### Finding the biaxial strain in the (100) plane that gives Ti2TaAl11Ni2 (P4mm) a chosen volume per atom

Calculations with EAM in LAMMPS 22 Jul 2025 seek the biaxial strain in the (100) plane at which the volume per atom of Ti2TaAl11Ni2 (P4mm) equals 16.14 Å³, within 0.01 Å³. Runs can be made at 0, +1, +2 and +3 % only.

A first calculation at 0 % yields 16.03 Å³. The result so far was too low. Since stretching a crystal usually gives it more volume, the next run used +1 %. It gave 16.14 Å³. The value is within the tolerance of the target, so the search stopped.